**Searching crystals of two elements for a chosen Debye temperature**

The task is to find a crystal with a Debye temperature of 427.10 K, within 20.00 K. There are 13 crystals of two elements to choose from. We calculate them one by one with r2SCAN in the unnamed plane-wave code.

The volume per atom of every candidate is known from earlier calculations. Here they are.

```
candidate    structure  volume per atom (Å³)
Si3Ge             Fmm2                21.887
AgMo3       Cu3Au type                15.697
WSi2            P6_422                13.338
PdGe              Pnma                16.133
Mg3Sb2           P-3m1                26.180
HgS        zinc blende                26.051
Rh3Ru       Cu3Au type                13.655
Ba3O          P6_3/mcm                43.624
V2Mo       cubic Laves                14.154
RuGe         CsCl type                13.618
SrSi2             R-3m                24.911
ZrN          rock salt                12.058
MgB2            P6/mmm                 9.549
```

We choose the next candidate with a rule from earlier results. For crystals of two elements, the Debye temperature is mostly lower when the volume per atom is larger.

We begin with Si3Ge and obtain 482.53 K. The value is above the target. Next comes SrSi2, whose volume per atom is larger at 24.911 Å³. The result is 425.49 K. With this crystal the search is complete.